# Biaxial strain in the (110) plane as a means of setting the in-plane stress of LiLu4AlSe8 (F-43m)

At which biaxial strain in the (110) plane does the in-plane stress of LiLu4AlSe8 (F-43m) come to -2.1 GPa, to within 0.2 GPa? Calculations with PBEsol in VASP are used to answer this. Calculations are available only at the following settings: -2.4, -1.2, +1.2 and +2.4 %.

A first calculation at +1.2 % returns 1.1 GPa. So far the result is too high. It is known that more stretching needs more tensile stress. The search therefore moves to -2.4 %, which yields -2.0 GPa. The result is within the tolerance, so no further run is needed. In total, two runs were made.